**Which of the crystals that contain tin reaches the wanted density?**

We search 9 crystals that contain tin for one with a density of 11.7 g/cm³, within 0.3 g/cm³, and calculate each candidate in turn with PET-OMAD-S in UPET. For each candidate we already know the mean atomic mass, as listed below.

| candidate | structure | mean atomic mass (u) |
|---|---|---|
| ZnIn2SnO6 | P-6m2 | 51 |
| Si5Sn3 | P-4m2 | 62 |
| Si2SnC | Cm | 47 |
| Zn3Pt3Sn2 | R3m | 127 |
| Cu3Sn | Pmmn | 77 |
| Si4SnC | P1 | 41 |
| Hf3SnO8 | Pmmm | 65 |
| GeSn2C3 | C2/m | 58 |
| InCu2Au2Sn | I4mm | 126 |

We choose candidates using a trend from earlier results for crystals that contain tin: where the mean atomic mass is higher, the density is mostly higher.

For GeSn2C3, the first candidate, we get 6.2 g/cm³. The value falls short, and InCu2Au2Sn (mean atomic mass 126 u, which is higher) comes next, giving 11.9 g/cm³. So this crystal is the one we look for, found after two runs.